Which of 12 single layers has an ionisation energy of 5.489 eV, within 0.080 eV? To answer this, PBEsol calculations in GPAW 26.7.0 were run for one candidate at a time. The band gap of each candidate was known from earlier calculations and is listed below.

```
candidate	band gap (eV)
PbF2	3.3
GeSn3C4	1.4
GeSnSb4S8	0.4
MnBiSbSe4	0.3
Bi2PICl2	1.2
ZrHfSnSe5S	0.5
Al6TeSe3S2	1.9
GaIn2S3	2.1
Zr8TeSe3S12	0.4
CdSe	0.4
BiBrO	2.4
Zr4TeSeS6	0.3
```

Among single layers, a larger band gap had mostly gone with a higher ionisation energy in earlier results. The search used this as a guide, within single layers only.

The first candidate was ZrHfSnSe5S, with a calculated ionisation energy of 5.814 eV. Since the value exceeded the target, MnBiSbSe4 was chosen for its smaller band gap of 0.3 eV. Its result was 4.848 eV. The result lay below the target. The next candidate, GeSnSb4S8, had a larger band gap (0.4 eV) and gave 5.530 eV. It matched 5.489 eV within the tolerance, which identified it as the crystal looked for. The search took three runs.